Using VASP with MN15-L, runs at several settings were made to find the strain along [001] under uniaxial stress at which the minimum direct gap of GaP (zinc blende) is 3.049 eV, within 0.020 eV. For the structures, I used geometries that had been relaxed earlier with r2SCAN. Only the settings 0, +1.5, +3 and +4.5 % were available for the runs.

The first run, at 0 %, gives 3.151 eV. Run one used an end setting and came out too high. That leaves settings on one side only. Next is +1.5 %, which gives 3.053 eV. This is close enough to the target of 3.049 eV, so the search ended after two runs.